For SiO2 (rutile), which share of O replaced by N gives a lattice parameter c of 2.7002 Å within 0.0020 Å? Calculations with PET-OMat-S in UPET answer this. The run grid is fixed at 0, 6.25, 12.5 and 25 %. Points between these settings cannot be run.

The first run is at 25 %. It gives 2.7323 Å.

The first run used a setting at the end of the range. Its result was too high. Only settings on one side remain. The next run uses 6.25 %. It gives 2.7010 Å. The result is close enough to 2.7002 Å. The search ends here, after two runs.